Which strain along [001] under uniaxial stress brings the volume per atom of Zr2HfWC4 (Cm) to 11.786 Å³, give or take 0.006 Å³? The calculations below, done with PET-OMAD-S in UPET 0.3.1, settle it. Runs were only possible at -0.5, 0, +0.5 and +1 %, so the answer is limited to those points.

I began at 0 % and got 11.806 Å³. So far the result is too high, and stretching a crystal usually gives it more volume. That points to −0.5 %, and running it gave 11.775 Å³. In the end no available setting works. The target, 11.786 Å³, lies between the results of the neighbouring settings −0.5 % and 0 %, and both fall outside the tolerance. −0.5 % is closest, at 11.775 Å³, and a straight-line estimate between the two puts the target near −0.32 %.